### Finding a given density among crystals that contain tin

We look for a density of 5.4 g/cm³, within 0.1 g/cm³, among 8 crystals that contain tin. Each candidate gets its own SevenNet-l3i5 calculation in SevenNet. The mean atomic mass is known for every candidate. It is given below:

| candidate | mean atomic mass (u) |
|---|---|
| Ag2Au6Sn (Imm2) | 168.5 |
| Al4CuSnO8 (C2/m) | 29.9 |
| Ba3Nb2SnO9 (P-3m1) | 57.4 |
| La2SnO4 (I4/mmm) | 65.8 |
| Cu2SiSnO4 (P-3m1) | 42.2 |
| ZnSnAs2 (P-4m2) | 83.5 |
| Al2SnO5 (P-1) | 31.6 |
| AuSn8Sb (C222) | 126.8 |

Earlier results for crystals that contain tin show that a higher mean atomic mass mostly goes with a higher density. This guides the choice among these candidates.

The search begins with Al4CuSnO8. The result is 4.7 g/cm³.

The value falls short. A higher mean atomic mass should help, so Cu2SiSnO4 (42.2 u) is next. It gives 5.6 g/cm³.

A straight line through the two latest results hits the target at a mean atomic mass of roughly 39.5 u. The best match left is Al2SnO5 with 31.6 u. Its value is 4.8 g/cm³.

The search ends without a match. The results so far and the search rule place the wanted mean atomic mass between 31.6 u and 42.2 u. None of the untried candidates falls in that range. The closest result was 5.6 g/cm³, for Cu2SiSnO4.